The task is to find the biaxial strain in the (0001) plane at which SiC (wurtzite) has a mean nearest-neighbour distance of 1.8653 Å, to within 0.0020 Å. The mean nearest-neighbour distance is calculated with r2SCAN in GPAW 26.7.0. Runs are possible at -1.5, -0.75, 0, +0.75 and +1.5 % and at no other setting.

The first run, at 0 %, gives 1.8859 Å.

It is known that stretching a crystal usually moves its atoms apart. Since the value so far is too high, this points the search toward -0.75 %, and that setting gives 1.8752 Å.

A linear estimate based on the last two runs gives about -1.44 %. Running at the nearest setting, -1.5 %, yields 1.8646 Å.

The search is therefore complete after three runs, with the result within the tolerance.

To close, the runs are gathered in one table, kept in the order in which they were made.

```
strain (%)  mean nearest-neighbour distance (Å)
0                                        1.8859
-0.75                                    1.8752
-1.5                                     1.8646
```